A target longitudinal speed of sound among crystals that contain tungsten

The question is which of 15 crystals that contain tungsten has a longitudinal speed of sound of 4.555 km/s, within 0.200 km/s. I calculated the longitudinal speed of sound with PET-OMAD-S in UPET 0.3.1, one candidate at a time.

Earlier calculations give the following volume per atom for the candidates:

| candidate | structure | volume per atom (Å³) |
|---|---|---|
| WMoPb2O8 | I-4 | 14.8 |
| AlWN2 | P3m1 | 11.0 |
| CaZnW2O8 | P2 | 11.9 |
| LiW6Se8 | R-3 | 19.9 |
| Nb3W | R-3m | 17.0 |
| WMoO6 | P4/mmm | 13.7 |
| WMo3N4 | C2/m | 9.8 |
| W4SiGe7 | Imm2 | 14.7 |
| NbW2 | I4/mmm | 16.3 |
| TiWSi2C4 | P3m1 | 11.6 |
| WPbS4 | I4_1/a | 24.5 |
| PtWMo2 | P4/mmm | 15.2 |
| NbW3 | P2/m | 16.1 |
| WMo5N6 | C2/m | 9.8 |
| Ta2WN3 | P-6 | 11.0 |

What helps here is that, in earlier results for crystals that contain tungsten, a larger volume per atom has mostly come with a lower longitudinal speed of sound. So the volume per atom can guide which one to check.

First up: W4SiGe7, with a longitudinal speed of sound of 5.633 km/s.

That's too high, so next is a crystal with a larger volume per atom: Nb3W, at 17.0 Å³. It gives 4.481 km/s.

It's within the tolerance, so this is the one. Total: two runs.